We search 8 elemental crystals for a crystal whose maximum atomic spin moment is 1.608 μB to within 0.050 μB. Each candidate is calculated separately with optB88-vdW, using VASP. From earlier calculations we already know the density of states near the Fermi level of every candidate, as the following table shows.

```
candidate  structure  DOS within 0.2 eV of the Fermi level (states/eV per atom)
Co               fcc                                                        1.2
Ni               fcc                                                        1.7
Ni            I4/mmm                                                        1.4
Ti               bcc                                                        2.2
Fe               bcc                                                        1.0
Co               hcp                                                        0.9
Mn               bcc                                                        2.1
Co            I4/mmm                                                        1.3
```

The choice is guided by earlier results for elemental crystals, in which a higher density of states near the Fermi level mostly goes with a smaller maximum atomic spin moment.

Starting with Ni (I4/mmm), we obtain 0.565 μB.

Since the result is below the target, the next candidate should have a lower density of states near the Fermi level. We choose Co (hcp) (0.9 states/eV per atom), which gives 1.585 μB.

This crystal therefore meets the target of 1.608 μB, and the search is complete.